Finding the biaxial strain in the (0001) plane at which TaSe2 (CdI2 type) reaches a given maximum zone-centre phonon frequency without LO shift

This search looked for the biaxial strain in the (0001) plane that brought the maximum zone-centre phonon frequency without LO shift of TaSe2 (CdI2 type) to 267.9 cm⁻¹, with a tolerance of 0.7 cm⁻¹, using PBE+D3(BJ) in VASP 6.6.1. The workflow allowed runs at -4.5, -3, -1.5 and 0 % and at no other settings.

The first run, at -1.5 %, gave 273.8 cm⁻¹.
As the value exceeded the target and one run could not show the direction, a second run was made at -3 %. It returned 279.2 cm⁻¹.
From the last two runs, a linear estimate placed the target near +0.1 %. The nearest available setting, 0 %, gave 267.8 cm⁻¹.
The tolerance was met at this point, and the search ended.